Which number of layers gives HfS2 (CdI2 type) a band gap of 0.920 eV, within 0.007 eV? We address this with LDA (VWN) calculations in FLEUR. Before computing these properties, we relaxed each structure with PBE+D3(BJ). Calculations are available only at 1, 2, 3 and 4 layers.

The initial setting is 4 layers. It yields 0.897 eV. Starting from the end of the range gives a value that falls short of the target. All remaining settings lie on one side. The next choice is 2 layers, giving 0.953 eV. The values at 2 layers and 4 layers lie on either side of the target. A run at 3 layers in between yields 0.915 eV. With this result inside the tolerance, the search stops.